One candidate at a time, GFN1-xTB calculations in tblite give the longitudinal speed of sound of 12 crystals that contain germanium, until one reaches 5.982 km/s within 0.100 km/s. Earlier calculations give the volume per atom of each candidate:

| candidate | structure | volume per atom (Å³) |
|---|---|---|
| Co2Ni2Si3Ge | Pm | 12.9 |
| Si3Ge3Sn2 | P3m1 | 25.1 |
| Si4Ge5Pb | I-4m2 | 24.7 |
| Si3GeSn2 | Imm2 | 25.5 |
| SiGe3Sn2 | Cmc2_1 | 26.1 |
| SiGe2Sn | P-4m2 | 25.2 |
| SiGe3 | P-4m2 | 23.7 |
| Si3GeSnC5 | C222_1 | 11.8 |
| SiGe | wurtzite | 23.2 |
| GeC | P6_3mc | 12.4 |
| Si3Ge6Sn5 | R3m | 26.7 |
| Si2Ge4SnPb | Cm | 26.2 |

For crystals that contain germanium, previous calculations show a trend: as the volume per atom rises, the longitudinal speed of sound mostly falls. A larger volume per atom therefore suggests a lower longitudinal speed of sound.

For SiGe3, calculated first, the result is 5.322 km/s.

To raise the result, we choose SiGe, whose volume per atom of 23.2 Å³ is smaller. The calculation gives 5.924 km/s.

That settles the search: this crystal is the one wanted.